This search determined the strain along [100] under uniaxial stress at which the volume per atom of HfTaNbN3 (P2_1/m) equalled 11.188 Å³ within 0.007 Å³, using PET-OMat-S in UPET 0.3.1. At no setting other than -2.4, -1.6, -0.8 and 0 % was a run possible.

The first run, at 0 %, gave 11.241 Å³. It was known that stretching a crystal usually gives it more volume. As the value was too high, −0.8 % was chosen next, and it gave 11.204 Å³. The last step had gone the right way but not far enough, so the next run was made further on, at −2.4 %. It gave 11.137 Å³. The runs at −2.4 % and −0.8 % enclosed the target. A run at −1.6 %, lying between them, gave 11.170 Å³. The results for the neighbouring settings −1.6 % and −0.8 % lay on either side of 11.188 Å³, and both were outside the tolerance. The closest was 11.204 Å³, obtained with −0.8 %. Interpolating linearly between the two results gave about −1.18 % for the target.